Selecting from crystals that contain platinum by elastic constant C33

Among 13 crystals that contain platinum, one with an elastic constant C33 of 385 GPa, within 10 GPa, is sought. The elastic constant C33 is obtained with SevenNet-0 in SevenNet, one candidate per run. The formation energy of each candidate is known from earlier calculations and is listed below.

| candidate | structure | formation energy (eV/atom) |
|---|---|---|
| FeNiPt | P3m1 | 0.0800 |
| NiPtRu2 | P3m1 | 0.0714 |
| YPt6B2 | P6/mmm | −0.6503 |
| Fe2Ni9Pt | P-3m1 | −0.0174 |
| Na4PtO4 | I4/m | −1.1932 |
| Al3NiPtRh | P3m1 | −0.9159 |
| NaAlPt3 | P6/mmm | −0.6249 |
| TaPt4 | I4/m | −0.6047 |
| CoNiPt4Ru2 | R-3m | 0.1037 |
| NiPtGe3 | P3m1 | −0.2375 |
| TaPt6Mo | P-6m2 | −0.5390 |
| NaPt3C | P6/mmm | 0.0411 |
| AgPt2Ru | P3m1 | 0.2037 |

Among crystals that contain platinum, a higher formation energy has mostly gone with a higher elastic constant C33 in earlier results. The choice of candidates follows this trend.

The first candidate is NiPtRu2, with an elastic constant C33 of 450 GPa.

The value exceeds the target, so the search moves to a lower formation energy. NiPtGe3, at −0.2375 eV/atom, gives 128 GPa.

Joining the two most recent results by a straight line indicates a formation energy of about 0.0090 eV/atom. Among those left, Fe2Ni9Pt (−0.0174 eV/atom) lies nearest and gives 317 GPa.

The value falls short of the target, so the search moves to a higher formation energy. NaPt3C, at 0.0411 eV/atom, gives 386 GPa.

The value falls inside the tolerance. This is the crystal the search was for.